Goal: a net spin moment per atom of 2.30 μB (within 0.01 μB) for Fe (bcc), reached by changing the thickness of a film with (110) faces. Calculations were done with PBEsol in the unnamed code. Only the settings 5.9, 7.9, 9.9 and 11.8 Å were available for the runs.

The first run, at 11.8 Å, gave 2.24 μB. After the first run at the end of the range gave too low a value, the only settings left were on one side of it. We ran 9.9 Å next. The result was 2.25 μB. The last step went the right way but not far enough, so the next run was at 7.9 Å, further on. It gave 2.29 μB. The value was within the tolerance, so we stopped after three runs.